# The pressure at which ZnHgS2 (P3m1) reaches a target maximum zone-centre phonon frequency without LO shift

The question here is which pressure sets the maximum zone-centre phonon frequency without LO shift of ZnHgS2 (P3m1) to 456.22 cm⁻¹, within 0.90 cm⁻¹, and we answer it with Stillinger-Weber calculations in LAMMPS. Calculations are possible at 0, 1, 2 and 3 GPa and at no intermediate or further settings.

At 0 GPa, the first run yields 449.55 cm⁻¹. A first result below the target at the outermost setting leaves only one direction open. The search therefore turns to 2 GPa and finds 461.81 cm⁻¹. A straight line through the two latest results crosses the target near 1.1 GPa. We therefore calculate at 1 GPa, the nearest setting, and get 455.98 cm⁻¹. This is close enough to the target of 456.22 cm⁻¹, which ends the search after three runs.